**A crystal with a set longitudinal speed of sound, chosen from crystals of space group P-42m**

This section searches 11 crystals of space group P-42m for one whose longitudinal speed of sound is 5.140 km/s, within 0.100 km/s. Each candidate is calculated in turn with MACE-MPA-0 in MACE.

Earlier calculations give the following mean nearest-neighbour distance for each of the candidates.

| candidate | mean nearest-neighbour distance (Å) |
|---|---|
| Zn4TeSe2O | 2.237 |
| Si6GeSn | 2.423 |
| Zn2CdHgS4 | 2.427 |
| Ga2FeTe4 | 2.643 |
| ZnCdHg2S4 | 2.458 |
| CaCdHg6S8 | 2.602 |
| Zn4TeSeS2 | 2.444 |
| Si6SnC | 2.151 |
| AlGaIn2N4 | 1.990 |
| Al5Ga3Au4 | 2.633 |
| Zn4TeSeO2 | 2.188 |

Since earlier results for crystals of space group P-42m show that those with a larger mean nearest-neighbour distance mostly have a lower longitudinal speed of sound, the mean nearest-neighbour distance of each candidate offered a guide to where its longitudinal speed of sound would lie.

1. Si6SnC is calculated first. Its longitudinal speed of sound is 5.733 km/s.
2. The result lies above the target. The next candidate therefore has a larger mean nearest-neighbour distance: Zn4TeSe2O, at 2.237 Å, which gives 3.976 km/s.
3. A straight line through the last two results puts the target at a mean nearest-neighbour distance of about 2.180 Å. Of the candidates left, Zn4TeSeO2 comes nearest (2.188 Å), and it gives 4.272 km/s.

For reference, the mean nearest-neighbour distance sought lies in the interval from 2.151 Å to 2.188 Å, as follows from the results so far and the rule used to choose candidates. The untried candidates all lie outside this interval. The search therefore closes without a match, and the closest computed value is 5.733 km/s, for Si6SnC.